The question addressed here is the pressure needed for the volume per atom of Pt (fcc) to reach 14.485 Å³ within 0.070 Å³. It is answered by WC calculations run in SIESTA. Calculations are available only at 0, 5, 10 and 20 GPa.

A first calculation at 10 GPa yields 14.635 Å³. So far the value is too high. It is known that pressure lowers the volume per atom. The next run accordingly used 20 GPa and obtained 14.262 Å³. The search ends without a suitable setting. The target 14.485 Å³ lies between the results for the neighbouring settings 10 GPa and 20 GPa, but neither falls within the tolerance. The closest is 10 GPa, with 14.635 Å³, and a straight line between the two results reaches the target at about 14.0 GPa.